### Finding a match in density among crystals of space group Pm-3m

I wanted one of 14 crystals of space group Pm-3m with a density of 4.634 g/cm³, within 0.400 g/cm³. The candidates were calculated one by one with PBEsol in SIESTA.

The mean atomic mass is already known for every candidate:

```
candidate,mean atomic mass (u)
Sc3InN4,38.21
Sn3PbSe4,109.90
Ta4CN3,97.23
Li4BrCl3,26.75
Y3PbC,97.19
Cs3NaCl4,70.44
Mg3ZnSe4,56.77
V4CN3,32.23
Ag3IO,93.30
Hf4C3N,95.50
YB6,21.97
Ca3GeN,41.37
Ca3PbF8,39.95
Nb4CN3,53.21
```

Among crystals of space group Pm-3m, the earlier data show mean atomic mass and density mostly rising together: a higher mean atomic mass usually means a higher density. The choice of candidates follows that.

I started with Ta4CN3, which gives 15.210 g/cm³.

That's too high, so next is a crystal with a lower mean atomic mass: YB6, at 21.97 u. It gives 3.739 g/cm³.

The linear estimate from the last two results is a mean atomic mass of about 27.84 u. Li4BrCl3 comes closest among those left, with 26.75 u, and gives 2.551 g/cm³.

Li4BrCl3 went in the opposite direction to what the mean atomic mass suggested, so the mean atomic mass is only a rough guide. Since the result is below the target, I picked a crystal with a higher mean atomic mass, Ca3PbF8 with 39.95 u, and got 4.629 g/cm³.

It's within the tolerance, so this is the one. Total: four runs.